We look among 11 gold-doped crystals for one whose substitution energy is 2.17 eV, to within 0.20 eV. Each candidate is calculated separately with PBEsol in VASP.

For every candidate, the change in volume per atom is available from earlier calculations. They are listed below.

```json
[
  {"candidate": "Pd4Pt2Si3", "crystal structure": "Amm2", "defect": "Au-doped, cell of 36 atoms", "change in volume (%)": 0.654},
  {"candidate": "CoSi2", "crystal structure": "R-3m", "defect": "Au-doped, −1% biaxial strain in the (111) plane, cell of 24 atoms", "change in volume (%)": 2.401},
  {"candidate": "Ag", "crystal structure": "hcp", "defect": "Au-doped, cell of 36 atoms", "change in volume (%)": 0.039},
  {"candidate": "Al4CuRh", "crystal structure": "I422", "defect": "Au-doped, cell of 24 atoms", "change in volume (%)": 1.527},
  {"candidate": "Nb3Ir", "crystal structure": "Pm-3n", "defect": "Au-doped, cell of 32 atoms", "change in volume (%)": 0.429},
  {"candidate": "TaAlFe2", "crystal structure": "Heusler", "defect": "Au-doped, cell of 32 atoms", "change in volume (%)": 2.365},
  {"candidate": "AlRu", "crystal structure": "P4/mmm", "defect": "Au-doped, +3% biaxial strain in the (001) plane, cell of 32 atoms", "change in volume (%)": 0.671},
  {"candidate": "HgCdSe2", "crystal structure": "P3m1", "defect": "Au-doped, cell of 36 atoms", "change in volume (%)": -0.762},
  {"candidate": "ScPtSb", "crystal structure": "half-Heusler", "defect": "Au-doped, cell of 24 atoms", "change in volume (%)": 1.056},
  {"candidate": "ZnGaTlO4", "crystal structure": "R3m", "defect": "Au-doped, cell of 28 atoms", "change in volume (%)": 2.796},
  {"candidate": "Mg2SiGeO6", "crystal structure": "R3", "defect": "Au-doped, cell of 40 atoms", "change in volume (%)": 2.788}
]
```

For gold-doped crystals, earlier results point one way: a larger change in volume per atom mostly comes with a higher substitution energy. The choice of candidate follows this.

Starting with Au-doped ScPtSb, we get a substitution energy of 1.90 eV.

Below target. Next is Au-doped Al4CuRh, with a larger change in volume per atom of 1.527 %. Result: 1.43 eV.

Au-doped Al4CuRh went the wrong way, against the rule of thumb. The change in volume per atom does not decide everything. We continue. Since that is too low, we pick a crystal with a larger change in volume per atom, namely Au-doped TaAlFe2 at 2.365 %. It gives 2.15 eV.

That settles it. This crystal is the one looked for.